Finding the biaxial strain in the (0001) plane at which BaTiO3 (P6_3/mmc) reaches the wanted band gap

We look for the biaxial strain in the (0001) plane at which BaTiO3 (P6_3/mmc) has a band gap of 1.92 eV, within 0.01 eV. All runs use PBE in Quantum ESPRESSO 7.5. Calculations can be run at -3, -2, -1 and 0 % and at no other settings.

We start at -3 % and obtain 1.94 eV.
Result of the first run: too high, at the end of the range of settings. The search therefore continues on the one remaining side, with -1 %, which gives 1.87 eV.
A straight line through the last two runs reaches the target at about -2.4 %. The nearest available setting, -2 %, gives 1.92 eV.
The target, 1.92 eV, is met within tolerance. Search complete.